Here is our question. At which share of Si replaced by Ge does the distance to the site's neighbours of Zr2TiPdSi4 (Pm) reach 2.829 Å, within 0.002 Å? We answer it with PBEsol calculations in VASP. Keep in mind that only a few settings are available. They are 0, 6.25, 12.5 and 25 %.

First we try 12.5 %. We obtain 2.819 Å. The target is higher than this. With only one run, the direction is unknown. So we also calculate at 6.25 %, which yields 2.817 Å.

This step made things worse. We try the opposite side instead, at 25 %. There we obtain 2.828 Å. We have hit the target within the tolerance. The search is over.